# Identification of a crystal of prescribed surface energy among films with (111) faces

For 15 films with (111) faces, the surface energy is computed one by one with EAM using LAMMPS, until a value of 0.85 J/m² within 0.06 J/m² is found.

Earlier calculations have given the mean nearest-neighbour distance for every candidate. These values are collected below.

<table>
<tr><th>candidate</th><th>crystal structure</th><th>film</th><th>mean nearest-neighbour distance (Å)</th></tr>
<tr><td>Al3Ag(111)</td><td>Cu3Au type</td><td>7.0 Å</td><td>2.8204</td></tr>
<tr><td>Fe3Pd(111)</td><td>Cu3Au type</td><td>6.5 Å</td><td>2.5715</td></tr>
<tr><td>Co3Ag(111)</td><td>Cu3Au type</td><td>4.3 Å</td><td>2.4788</td></tr>
<tr><td>Ta(111)</td><td>bcc</td><td>8.5 Å</td><td>2.7259</td></tr>
<tr><td>Al(111)</td><td>fcc</td><td>7.0 Å</td><td>2.8595</td></tr>
<tr><td>NiAg3(111)</td><td>Cu3Au type</td><td>9.0 Å</td><td>2.7277</td></tr>
<tr><td>Co(111)</td><td>fcc</td><td>12.2 Å</td><td>2.4816</td></tr>
<tr><td>MgZr3(111)</td><td>Cu3Au type</td><td>7.7 Å</td><td>3.0979</td></tr>
<tr><td>Ni(111)</td><td>fcc</td><td>4.0 Å</td><td>2.4717</td></tr>
<tr><td>Ag3Pd(111)</td><td>Cu3Au type</td><td>4.7 Å</td><td>2.7318</td></tr>
<tr><td>Ag(111)</td><td>fcc</td><td>14.0 Å</td><td>2.8748</td></tr>
<tr><td>Au3Pd(111)</td><td>Cu3Au type</td><td>4.7 Å</td><td>2.7190</td></tr>
<tr><td>Ag3Au(111)</td><td>Cu3Au type</td><td>4.7 Å</td><td>2.7581</td></tr>
<tr><td>NiAu3(111)</td><td>Cu3Au type</td><td>6.9 Å</td><td>2.7117</td></tr>
<tr><td>FeCo3(111)</td><td>Cu3Au type</td><td>8.0 Å</td><td>2.4871</td></tr>
</table>

For films with (111) faces, a lower surface energy has mostly been found together with a larger mean nearest-neighbour distance in earlier results, and candidates are chosen on this basis.

Starting with Co3Ag(111), the result is 1.45 J/m². Since the result is too high, a larger mean nearest-neighbour distance is required. The candidate NiAu3(111) (2.7117 Å) gives 1.04 J/m². By a straight line through the last two points, the target lies near a mean nearest-neighbour distance of 2.8196 Å. Al3Ag(111), with 2.8204 Å, comes closest and gives 0.95 J/m². A straight line through the last two results puts the target at a mean nearest-neighbour distance of about 2.9412 Å. Of the remaining candidates, Ag(111) comes nearest (2.8748 Å) and gives 0.62 J/m². A straight line through the last two results puts the target at a mean nearest-neighbour distance of about 2.8369 Å. Of the candidates left, Al(111) comes nearest, at 2.8595 Å. It gives 0.87 J/m². The target is reached with Al(111), for which 0.87 J/m² is obtained, after five runs in total.